Calculations with PBEsol, performed in the unnamed plane-wave code, are used to determine the share of Cd replaced by Zn at which Cd2TeSe (P3m1) attains a lattice parameter c of 7.1058 Å, within 0.0200 Å. Results may be obtained at 0, 33.3, 50, 83.3 and 100 %, but not at intermediate or other settings.

The search begins at 50 %, where the result is 7.0396 Å. The result falls short of the target, but one run does not indicate the direction of change. A second run at 0 % gives 7.2750 Å. A straight line through the last two runs reaches the target at about 36 %. The nearest available setting, 33.3 %, gives 7.0996 Å. This result lies within the tolerance, and the search ended.